Screening crystals of space group P4/mmm by Young's modulus

There are 15 crystals of space group P4/mmm to choose from. We want one with a Young's modulus of 193.4 GPa, give or take 10.0 GPa. We calculate one candidate at a time with PET-OMAD-S in UPET 0.3.1. Below is the mean nearest-neighbour distance of each candidate. These numbers are from earlier calculations.

| candidate | mean nearest-neighbour distance (Å) |
|---|---|
| CaLa | 3.598 |
| Ti2Al2RhRu3 | 2.573 |
| GeSnS2 | 2.775 |
| CaCdF4 | 2.341 |
| CaPbSe2 | 3.002 |
| ScTiRu2 | 2.683 |
| BaCaS2 | 3.025 |
| Cs2SrSnCl6 | 2.996 |
| RhRu | 2.656 |
| KNaH2 | 2.631 |
| BaSrBi6 | 3.520 |
| TiTaMo2 | 2.735 |
| Cs2CdPbBr6 | 3.001 |
| GeSnTeSe | 2.951 |
| Cs2YAgI6 | 3.132 |

Earlier results for crystals of space group P4/mmm show a trend. Those with a larger mean nearest-neighbour distance mostly have a lower Young's modulus. I used this to choose the next candidate. The first candidate is CaLa. Its Young's modulus comes out as 16.8 GPa. Since the result is too low, we look for a smaller mean nearest-neighbour distance. Cs2YAgI6 has 3.132 Å. Its result is 17.1 GPa. The result is below the target. The next candidate should have a smaller mean nearest-neighbour distance. We choose RhRu, at 2.656 Å. It gives 491.2 GPa. A straight line through the last two results puts the target at a mean nearest-neighbour distance of about 2.955 Å. Of the crystals left, GeSnTeSe comes closest, at 2.951 Å. It gives 63.2 GPa. The last two results give a linear estimate of about 2.861 Å for the mean nearest-neighbour distance. Among those left, GeSnS2 is nearest, at 2.775 Å. It gives 74.1 GPa. The value is too low, so the next crystal needs a smaller mean nearest-neighbour distance. We try ScTiRu2 (2.683 Å) and get 189.9 GPa. It meets the target within the tolerance. The search needed six runs to find this crystal.